## TiO2 (anatase): finding the isotropic strain that gives a chosen volume per atom

The question is which isotropic strain gives TiO2 (anatase) a volume per atom of 9.48 Å³, to within 0.09 Å³. I answered it with PBEsol calculations in the unnamed code. Runs are only available at -5.69, -4.64, 0 and +0.2 %.

Starting at 0 %: 11.32 Å³. The value is too high, and since a stretched lattice has more volume per atom, the next run uses -5.69 %. It gives 9.49 Å³. That is close enough, so the search stops after two runs.